Our task is to find the strain along [0001] under uniaxial stress for which the density of GaAlAs2 (P3m1) comes to 4.48 g/cm³, allowing a deviation of 0.01 g/cm³. The calculations are done with PET-OMAD-S in UPET 0.3.1. Only a fixed set of settings is available for the runs, namely 0, +1.2, +2.4 and +3.6 %.

We begin at +3.6 % and obtain 4.38 g/cm³.

The result so far is too low. Since stretching a crystal usually lowers its density, the next setting should lie on the side that corrects this, so we ran +1.2 %, which gave 4.45 g/cm³.

From a linear estimate based on the last two runs, about +0.2 % should reach the target. The closest setting available is 0 %, giving 4.48 g/cm³.

This result meets the target within the tolerance, so we stopped the search at this point.